# Search among sheets that contain bromine for a given ionisation energy

Which of 11 sheets that contain bromine has an ionisation energy of 6.4 eV, within 0.1 eV? The ionisation energy is calculated with r2SCAN in VASP 6.6.1, one candidate at a time. The structures used here were relaxed with PBE in advance.

Earlier calculations give the following band gap for the candidates.

```
candidate   band gap (eV)
CrCoS2Br2             0.5
PbBrCl                3.3
ZnSnBr6               2.4
CoSBr                 0.2
CrCo3S4Br4            0.2
SnBrN                 1.7
Hg2Br3Cl              3.3
ZrBrN                 2.2
CrBr3                 2.1
PbBr2                 3.2
BrO3                  1.3
```

Earlier results show a pattern for sheets that contain bromine. Those with a larger band gap mostly also have a higher ionisation energy, which guides the next pick. The first candidate is CrCo3S4Br4. Its ionisation energy comes out at 6.2 eV. Too low, so next is CrCoS2Br2, with its larger band gap (0.5 eV). It comes out at 6.3 eV. This crystal is the one looked for, found after two runs.